Finding the pressure at which Ni2CuSn (F-43m) reaches a target change in volume per atom

We search for the pressure at which the change in volume per atom of Ni2CuSn (F-43m) equals -2.5 % within 0.2 %, using PET-OMat-S in UPET. Runs can only be done at 2, 4, 6 and 8 GPa. Nothing in between is available.

The first run, at 2 GPa, gives -1.3 %. With the first run at an extreme setting giving too high a value, there was only one way to go, and 6 GPa was run next, giving -3.6 %. The linear estimate from the last two runs puts the target near 4.1 GPa. We run at 4 GPa, the closest setting, and obtain -2.5 %. This meets the tolerance, which ends the search after three runs.